The question is at which thickness of a film with (11-20) faces the ionisation energy of Ga2SbAs (R3m) reaches 4.514 eV, within 0.010 eV. I answered it with revPBE calculations in GPAW 26.7.0. The crystal structures had been relaxed with PBEsol before these calculations. We can only run the calculations at 4.2, 6.2, 8.3 and 10.4 Å.

The first run, at 4.2 Å, gives 4.770 eV.

With the first run at the limit of the range giving a value that was too high, every remaining setting lies on one side of it. Next in line was 6.2 Å, which gave 4.547 eV.

Right direction, too short a step. Going further, to 8.3 Å, gives 4.515 eV.

That is close enough to 4.514 eV, so no further runs are needed.